**Dependence of the minimum direct gap of AlN (wurtzite) on the strain along [0001] under uniaxial stress**

Which strain along [0001] under uniaxial stress brings the minimum direct gap of AlN (wurtzite) to 5.550 eV, within 0.002 eV, was established by successive G0W0@PBE calculations with VASP 6.6.1. Before the calculations, the structures were relaxed with PBE. Calculations are available only at -1.6, -0.8, 0, +0.8 and +1.6 %, so the search is confined to these settings.

The first calculation, at 0 %, gives 5.545 eV. Since the value falls short of the target and one run gives no indication of direction, the next calculation is placed at +0.8 %, yielding 5.535 eV.

Reversing direction, the calculation at −1.6 % gives 5.682 eV. With the target enclosed by the runs at −1.6 % and 0 %, the search continues at −0.8 %, where the value is 5.549 eV. This lies within the tolerance, and the search ended there.